Calculations with rigid-ion Morse, carried out in LAMMPS, are used to find the pressure at which SiO2 (P3_221) has a volume per atom of 12.496 Å³, to within 0.090 Å³. At settings other than 0, 1.5, 3 and 6 GPa, no runs could be done.

Starting at 0 GPa, one obtains 12.677 Å³.
The current result is too high, and pressure lowers the volume per atom. This fixes the side on which the next setting is chosen. At 3 GPa the calculation gives 11.887 Å³.
Since the results at 0 GPa and 3 GPa bracket the target, a run is made at 1.5 GPa, which lies between them. It yields 12.238 Å³.
The settings 0 GPa and 1.5 GPa are adjacent, and the target of 12.496 Å³ lies between their results, but neither result falls within the tolerance. The closer of the two is 0 GPa, with 12.677 Å³. Linear interpolation between them reaches the target at about 0.6 GPa.